The band gap of ZrTi3O8 (Cm) is to reach 2.3 eV, within 0.1 eV, by choice of the share of O replaced by S. Runs use PBEsol in VASP 6.6.1. Runs are possible only at the following settings: 0, 12.5, 50 and 87.5 %.

The search starts at 50 %, with a result of 1.0 eV. This is too low, and one run does not show which way to go. A second run at 87.5 % gives 0.5 eV. The change was in the wrong direction. A run at 12.5 % yields 1.8 eV. Not far enough yet. A run further on, at 0 %, yields 2.3 eV. This is within the tolerance. The search is complete after four runs.